# Selecting one of the crystals that contain aluminium by its volume per atom

A crystal with a volume per atom of 15.20 Å³, within 0.30 Å³, is sought among 10 crystals that contain aluminium. One candidate at a time is calculated with PBEsol in VASP. The candidates and their known mean atomic masses are listed below.

```
candidate	mean atomic mass (u)
Rb4AlGa3O8 (P-4m2)	44.13
Al2CuAu (P2_1/m)	78.62
Al2Ga3N5 (Cm)	33.32
AlNi6Au (P4/mmm)	72.01
YAl2InO6 (R32)	35.37
YScAl2P4 (R-3m)	38.97
Al3Ga5In2N10 (Pm)	39.96
Al4Co2NiAg (Pmmm)	49.04
AlInB2N4 (P3m1)	27.43
LaAlO3 (cubic perovskite)	42.78
```

Earlier results are available for crystals that contain aluminium. They show that the volume per atom mostly rises with the mean atomic mass, so a higher mean atomic mass points to a larger volume per atom. This guides the selection. For Al4Co2NiAg, the first candidate, the volume per atom is 12.52 Å³. The result is below the target. A higher mean atomic mass is chosen next: AlNi6Au, with 72.01 u, which gives 11.47 Å³. The result for AlNi6Au moved away from the target, against the rule of thumb. The mean atomic mass is therefore not all that counts. Since the value is too low, Al2CuAu is taken next for its higher mean atomic mass of 78.62 u. The result is 15.36 Å³. This crystal meets the target within the tolerance. The search is complete.